## Matching a desired electron affinity within a set of films with (100) faces that contain oxygen

The question here is which of 12 films with (100) faces that contain oxygen has an electron affinity of 4.31 eV, to within 0.10 eV. I calculated the electron affinity of the candidates one after another with LDA, using GPAW 26.7.0. All calculations start from structures that I relaxed previously with r2SCAN.

The band gap of every candidate is known from earlier calculations and is given in the following table.

| candidate | crystal structure | film | band gap (eV) |
|---|---|---|---|
| HfO2(100) | rutile | 12.0 Å | 3.92 |
| CdSeO4(100) | Pmn2_1 | 13.1 Å | 2.02 |
| ZrSO(100) | P4/nmm | 3.6 Å | 1.84 |
| GeSnO4(100) | P-42_1m | 6.9 Å | 1.68 |
| LiGaO2(100) | Pna2_1 | 8.1 Å | 1.94 |
| Sr2ZrTiO6(100) | I4/m | 11.2 Å | 2.85 |
| CuBiSeO(100) | P4/nmm | 7.8 Å | 0.43 |
| HfSnO4(100) | Cmmm | 13.5 Å | 1.45 |
| Li2SO4(100) | P2_1/c | 8.1 Å | 5.90 |
| SiO2(100) | P4_12_12 | 10.1 Å | 2.57 |
| Zn2AgBO4(100) | I-42m | 11.8 Å | 0.63 |
| BSbO4(100) | I-4 | 9.6 Å | 2.48 |

The choice of candidates was guided by earlier results for films with (100) faces that contain oxygen, in which a larger band gap was mostly accompanied by a smaller electron affinity.

I started the search with ZrSO(100), whose electron affinity came out as 4.82 eV.

Since the result is above the target, the next candidate was SiO2(100), with a larger band gap of 2.57 eV. This gave 4.16 eV.

A linear estimate from the last two results places the target near a band gap of 2.40 eV. The nearest remaining candidate is BSbO4(100), with 2.48 eV, which gave 4.33 eV.

The crystal thus meets the criterion, and the search was complete after three runs.